Target: a work function of 4.336 eV for AlCu (R-3m), within 0.006 eV. Setting varied: thickness of a film with (10-10) faces. Method: PBE+rVV10L in VASP. Structural relaxation was done separately, with PBEsol, ahead of the calculations reported here. Only the settings 4.8, 5.6, 6.3 and 7.1 Å can be used here, so any value in between has to be judged from these runs.

The first run, at 5.6 Å, gives 4.445 eV. The value is above the target. With only one point we cannot tell the direction, so we try 4.8 Å, which gives 4.465 eV.

The last step went the wrong way, so the next run is at 7.1 Å, on the other side. It gives 4.324 eV. The target is bracketed by 5.6 Å and 7.1 Å. A run at 6.3 Å, in between, gives 4.339 eV. That meets the target within the tolerance, which ends the search after four runs.